**Target bulk modulus in crystals of space group R3m that contain phosphorus**

Which of 10 crystals of space group R3m that contain phosphorus has a bulk modulus within 1 GPa of 61 GPa? Candidates are calculated one by one with SevenNet-l3i5 in SevenNet 0.13.0.

Earlier calculations give the mean nearest-neighbour distance for every candidate, as shown in the following table.

| candidate | mean nearest-neighbour distance (Å) |
|---|---|
| Al4AsP3 | 2.3871 |
| Al2AsP | 2.4037 |
| AlGa4AsP4 | 2.3869 |
| CdGeAsP | 2.4359 |
| In4BiAsP2 | 2.6509 |
| Ga4Sb2AsP | 2.5046 |
| Ga3In2P5 | 2.4281 |
| Al4Sb2AsP | 2.5257 |
| Ga6InSb5P2 | 2.5623 |
| AlGa2In2P5 | 2.4119 |

The candidates are crystals of space group R3m that contain phosphorus. For such crystals of space group R3m that contain phosphorus, earlier results link a larger mean nearest-neighbour distance with a lower bulk modulus in most cases. The choice relies on this link.

1. For the first candidate, Ga4Sb2AsP, the bulk modulus comes out as 50 GPa.
2. The value falls short of the target, so the search moves to a smaller mean nearest-neighbour distance. CdGeAsP, at 2.4359 Å, gives 46 GPa.
3. Against the trend, CdGeAsP moves the result away from the target. The search continues, with mean nearest-neighbour distance treated as a guide rather than a rule. To bring the value up, Al4AsP3 is calculated next, with a smaller mean nearest-neighbour distance of 2.3871 Å. It yields 82 GPa.
4. On a linear estimate, the target corresponds to a mean nearest-neighbour distance of about 2.4156 Å. Among the candidates not yet tried, AlGa2In2P5 is closest with 2.4119 Å. Its result is 61 GPa.

This is within the tolerance. The search ends after four runs with this crystal.